At which pressure does the density of In4BiSb3 (I4mm) reach 7.174 g/cm³, within 0.030 g/cm³? This is determined here through MACE-MPA-0 calculations in MACE 0.3.16. Only the settings 0, 0.5, 1, 1.5 and 2 GPa are accessible to the calculations.

Starting at 0 GPa, the value obtained is 6.854 g/cm³. At this stage the result is too low. It is known that pressure raises the density. The search therefore moves to 0.5 GPa, where the value is 7.037 g/cm³. The straight line through the previous two results meets the target at about 0.87 GPa. Taking the nearest available setting, 1 GPa, the value obtained is 7.176 g/cm³. This meets the target within the tolerance. The search concludes after three runs.